Runs with PBEsol in ABINIT were carried out on LiNbO3 (R-3c) to find the biaxial strain in the (0001) plane that gives an in-plane stress of 3.57 GPa, within 0.80 GPa. For this question, results can be obtained at -3, -1.5, +1.5 and +3 % only.

A first run was made at +3 %, giving 7.20 GPa. The result so far is too high. Given that more stretching needs more tensile stress, the appropriate next setting is -1.5 %, and the value obtained with it is -4.48 GPa. A straight line through the last two runs reaches the target at about +1.6 %. The nearest available setting, +1.5 %, was run next and gave 3.89 GPa. The value is accepted, since it falls within the tolerance of the target. The search ends after three runs.